### Searching lead-doped crystals that contain carbon for a target change in volume per atom

We search 16 lead-doped crystals that contain carbon for a change in volume per atom of 1.15 % within 0.10 %, computing one candidate at a time with PET-OMat-S in UPET 0.3.1.

We start from known values. The next table gives the distance to the site's neighbours of each candidate from earlier work.

| candidate | crystal structure | defect | mean distance to neighbours (Å) |
|---|---|---|---|
| Ti5C2N3 | C2/m | Pb-doped, cell of 30 atoms | 2.284 |
| Zr4CdSnC2 | P-6m2 | Pb-doped, cell of 32 atoms | 3.256 |
| Hf2Nb2CN3 | Pm | Pb-doped, cell of 32 atoms | 2.475 |
| Hf2Ta3NbC6 | P2/m | Pb-doped, cell of 24 atoms | 2.391 |
| ZrHfCN | R3m | Pb-doped, cell of 28 atoms | 2.523 |
| TaNbC2 | P4/mmm | Pb-doped, cell of 32 atoms | 2.352 |
| Zr3HfCN3 | Amm2 | Pb-doped, cell of 32 atoms | 2.513 |
| NaIn2TlC2 | P-6m2 | Pb-doped, cell of 24 atoms | 3.627 |
| Cr2AlC | P6_3/mmc | Pb-doped, cell of 32 atoms | 2.826 |
| Si6GeC5 | P31m | Pb-doped, cell of 36 atoms | 2.284 |
| Si3GeSnC3 | P3m1 | Pb-doped, cell of 32 atoms | 2.785 |
| ZrNbC2 | P4/mmm | Pb-doped, cell of 32 atoms | 2.375 |
| Ti2CN | R-3m | Pb-doped, cell of 28 atoms | 2.278 |
| TaNb2C3 | P-3m1 | Pb-doped, cell of 24 atoms | 2.367 |
| Ta2NbC3 | P-3m1 | Pb-doped, cell of 24 atoms | 2.358 |
| Ti6CN5 | Cmmm | Pb-doped, cell of 24 atoms | 2.359 |

Among lead-doped crystals that contain carbon, those with a larger distance to the site's neighbours mostly have a smaller change in volume per atom in earlier results, and this guides our choice.

The search begins with Pb-doped Ta2NbC3. The calculation yields a change in volume per atom of 3.45 %.

The result lies above the target. You move to a larger distance to the site's neighbours and pick Pb-doped Si3GeSnC3 (2.785 Å), which yields 1.21 %.

That matches the target of 1.15 %, and the search ends after two runs.